Our task is to find a crystal. It should have a work function of 3.1 eV, within 0.1 eV. The candidates are 8 films with (100) faces, and we calculate them one by one with LDA in GPAW 26.7.0. Here is a table of the mean nearest-neighbour distance for all candidates. The values come from earlier calculations.

```
candidate	crystal structure	film	mean nearest-neighbour distance (Å)
HfTiSi3Ge(100)	C2	4.3 Å	2.480
ZrSiS(100)	P4/nmm	8.8 Å	2.530
W3Si4Ge2(100)	–	12 Å, Si at the surface	2.509
Nb2AsP(100)	Imm2	6.7 Å	2.452
Mn3BP2(100)	–	8 Å, B at the surface	2.114
Rb2PdTe2(100)	Immm	8.0 Å	2.873
NiAs2(100)	Pnnm	4.7 Å	2.222
HfTaSi4(100)	Pmma	7.2 Å	2.479
```

The mean nearest-neighbour distance is a good guide here. For films with (100) faces, earlier results show that a larger mean nearest-neighbour distance mostly means a smaller work function. We choose candidates with this in mind.

We start with HfTaSi4(100). The calculation gives 4.6 eV. The result is above what we want. We turn to Rb2PdTe2(100), which has a larger mean nearest-neighbour distance of 2.873 Å. Its calculation gives 3.1 eV. So this crystal matches the target of 3.1 eV. We can stop the search now.